Selection by minimum direct gap among crystals that contain silicon

This entry records a search among 14 crystals that contain silicon for one with a minimum direct gap of 1.590 eV, to within 0.200 eV. Candidates are calculated one after another using r2SCAN+rVV10 in VASP. The table below lists the mean nearest-neighbour distance of the candidates, taken from previous calculations.

\begin{tabular}{lr}
\hline
candidate & mean nearest-neighbour distance (Å) \\
\hline
TaCoSi (half-Heusler) & 2.418 \\
SrAlSiH (P3m1) & 2.108 \\
SiGe (Cm) & 2.382 \\
SiGe5 (P3m1) & 2.424 \\
HfSiC2 (P6\_3mc) & 1.963 \\
Si3Ge (R3m) & 2.361 \\
GeSiC2 (P-4m2) & 1.912 \\
Mg2Si (antifluorite) & 2.736 \\
Si2SnO6 (C2) & 1.653 \\
SiPbP2 (P3m1) & 2.347 \\
TiSiO4 (F-43m) & 1.648 \\
Ru2SiGe (P2\_1) & 2.413 \\
SiSn (wurtzite) & 2.599 \\
SiGe7 (P-43m) & 2.426 \\
\hline
\end{tabular}

The choice is guided by a trend seen in earlier results for crystals that contain silicon: where the mean nearest-neighbour distance is larger, the minimum direct gap is mostly smaller. The first calculation, for SiGe7, yielded 0.811 eV. As the value is too low, the search moved to a smaller mean nearest-neighbour distance, choosing SiPbP2 (2.347 Å). The calculation gave 1.246 eV. The value lies below the target. The next calculation was for SrAlSiH, which has a smaller mean nearest-neighbour distance (2.108 Å), and the result was 1.495 eV. The result matches the target of 1.590 eV, so this is the crystal that was looked for. The search took three runs.